Among 8 crystals that contain phosphorus, one with a band gap of 1.750 eV within 0.050 eV is sought. Each candidate is calculated separately using r2SCAN+D3(BJ) in VASP. The geometries were taken from earlier relaxations with r2SCAN. Each candidate is listed below with its known mean atomic mass.

<table>
<tr><th>candidate</th><th>structure</th><th>mean atomic mass (u)</th></tr>
<tr><td>Ga2In2AsP3</td><td>Cm</td><td>67.12</td></tr>
<tr><td>Al3Sb2P</td><td>Imm2</td><td>59.24</td></tr>
<tr><td>In3BiP2</td><td>I-4m2</td><td>102.56</td></tr>
<tr><td>AlIn3PN3</td><td>P3m1</td><td>55.55</td></tr>
<tr><td>Al5As4P</td><td>R3m</td><td>46.56</td></tr>
<tr><td>AlInSbP</td><td>R3m</td><td>73.63</td></tr>
<tr><td>Al6SbAs2P3</td><td>Cm</td><td>43.87</td></tr>
<tr><td>Ga2InSb2P</td><td>P3m1</td><td>88.13</td></tr>
</table>

The choice was guided by earlier results for crystals that contain phosphorus, in which a higher mean atomic mass mostly comes with a smaller band gap.

1. For the first candidate, Ga2In2AsP3, the result is 1.070 eV.
2. The value is under the target. Next is Al5As4P, whose mean atomic mass is lower, at 46.56 u. The result is 1.740 eV.

This crystal is therefore the one that was looked for.